Sought: the biaxial strain in the (001) plane that gives SiO2 (rutile) an effective hole mass of 1.26 mₑ, within 0.01 mₑ. All runs were made with PBEsol in Quantum ESPRESSO. No settings other than -0.8, 0, +0.8 and +1.6 % were considered in the calculations.

The search is started at 0 %, where 1.23 mₑ is obtained.

As the value is too low and a single run gives no direction, a further run at +0.8 % is required. It gives 1.26 mₑ.

The target 1.26 mₑ is thereby reached within the tolerance, and no further runs were made.